A formation energy of −1.37 eV/atom, to within 0.10 eV/atom, is wanted from among 13 crystals that contain tin. The formation energy is worked out in ABINIT with PBE, one crystal at a time.

The mean nearest-neighbour distance of every candidate is already known from earlier calculations. The values are these.

```json
[
  {"candidate": "Zr2TiSnO8", "structure": "I-4m2", "mean nearest-neighbour distance (Å)": 1.9239},
  {"candidate": "GeSnTe2", "structure": "P4/mmm", "mean nearest-neighbour distance (Å)": 3.1115},
  {"candidate": "Sr2TiSnO6", "structure": "I4/m", "mean nearest-neighbour distance (Å)": 2.1128},
  {"candidate": "MnPtSn", "structure": "half-Heusler", "mean nearest-neighbour distance (Å)": 2.6993},
  {"candidate": "Ru4Si3Sn", "structure": "R3", "mean nearest-neighbour distance (Å)": 2.4526},
  {"candidate": "Si7Sn", "structure": "P-43m", "mean nearest-neighbour distance (Å)": 2.4133},
  {"candidate": "Ge2SnO6", "structure": "C222", "mean nearest-neighbour distance (Å)": 1.7666},
  {"candidate": "SnSb", "structure": "WC type", "mean nearest-neighbour distance (Å)": 3.3609},
  {"candidate": "AuSn", "structure": "NiAs type", "mean nearest-neighbour distance (Å)": 2.8748},
  {"candidate": "SnSiO4", "structure": "I4_1md", "mean nearest-neighbour distance (Å)": 1.8220},
  {"candidate": "HfSnPb2O6", "structure": "Fm-3m", "mean nearest-neighbour distance (Å)": 2.2367},
  {"candidate": "SnPb3", "structure": "Fm-3m", "mean nearest-neighbour distance (Å)": 3.4360},
  {"candidate": "K2SnH6O6", "structure": "R-3", "mean nearest-neighbour distance (Å)": 1.2999}
]
```

Earlier results suggest a rule for crystals that contain tin. Those with a larger mean nearest-neighbour distance mostly show a higher formation energy, and the next candidate is picked accordingly.

First candidate: SnSb. It gives 0.13 eV/atom.

Above the target, so the search moves to a smaller mean nearest-neighbour distance. Si7Sn, with 2.4133 Å, gives 0.08 eV/atom.

Too high. The next candidate should have a smaller mean nearest-neighbour distance, so K2SnH6O6 (1.2999 Å) is tried. It gives −1.33 eV/atom.

Having found the crystal that meets the target, the search stops after three runs.